Our aim was to locate the pressure at which Mn6NiIrN2 (P4/mmm) has a lattice parameter c of 7.2330 Å, allowing a deviation of 0.0030 Å, and we did this through a series of LDA calculations in the unnamed plane-wave code. Our runs are restricted to 0, 2.5, 5 and 10 GPa, which means any answer must come from among these points.

We began at 0 GPa and obtained 7.3040 Å.

The value obtained so far was too high, and since pressure usually shortens the lattice parameters, the search moved to 2.5 GPa, which gave 7.2856 Å.

Drawing a straight line through the two most recent results puts the target near 9.6 GPa. We therefore chose 10 GPa, which is as close as the settings allow, and found 7.2341 Å.

This lies within the tolerance, so the search ended here after three runs.